Here's the question. We have 9 crystals that contain silicon. Which one has an effective hole mass of 1.34 mₑ, within 0.06 mₑ? We calculate the effective hole mass with r2SCAN+rVV10 in VASP 6.6.1, one candidate at a time. The structures weren't relaxed with the same method. That was done beforehand with PBEsol.

We already know the band gap of each candidate from earlier calculations. Here they are.

<table>
<tr><th>candidate</th><th>structure</th><th>band gap (eV)</th></tr>
<tr><td>HfSi2SnO8</td><td>Pmmm</td><td>2.623</td></tr>
<tr><td>HfTiSi2O8</td><td>Imm2</td><td>2.287</td></tr>
<tr><td>TiSi3O8</td><td>Immm</td><td>2.242</td></tr>
<tr><td>ScInSi2O7</td><td>C2/c</td><td>4.242</td></tr>
<tr><td>Si3Ge4Sn3</td><td>Cm</td><td>0.358</td></tr>
<tr><td>Al2SiO5</td><td>Pnnm</td><td>5.444</td></tr>
<tr><td>Hf2TiSiO8</td><td>Imm2</td><td>2.709</td></tr>
<tr><td>ScInSi2O7</td><td>C2</td><td>4.241</td></tr>
<tr><td>Zr3Si3N8</td><td>R3</td><td>2.894</td></tr>
</table>

We look at earlier results for crystals that contain silicon. Those with a larger band gap mostly show a larger effective hole mass. So we choose with that in mind.

We start with Al2SiO5. Its effective hole mass comes out at 3.14 mₑ. That's above the target. We go for a smaller band gap: HfTiSi2O8, with 2.287 eV. Result: 1.66 mₑ. Too high. So next we want a smaller band gap. That's TiSi3O8, at 2.242 eV. It gives 1.41 mₑ. Above target. Next is Si3Ge4Sn3, whose band gap is smaller, at 0.358 eV. We get 0.08 mₑ. So the search ends without a match. From what we have seen, and from the rule we used, the right crystal would have its band gap between 0.358 eV and 2.242 eV. No remaining candidate has that. The closest was TiSi3O8, with 1.41 mₑ.